Calculations at the PBE level with Quantum ESPRESSO were used to find the biaxial strain in the (0001) plane for which the mean nearest-neighbour distance of AlGaIn2O6 (R3) equals 1.9827 Å to within 0.0010 Å. Runs can be performed only at the settings 0, +0.8, +1.6 and +2.4 %, and no intermediate values are accessible.

The search was started at 0 %, where 1.9742 Å was found. The value obtained so far was too low. Since stretching a crystal usually moves its atoms apart, the search moved to +1.6 %, which gave 1.9908 Å. The target is reached at about +0.82 % according to a straight line through the last two results. At +0.8 %, the closest available setting, 1.9826 Å was found. The deviation from the target of 1.9827 Å is smaller than the tolerance, and the search was stopped at this point.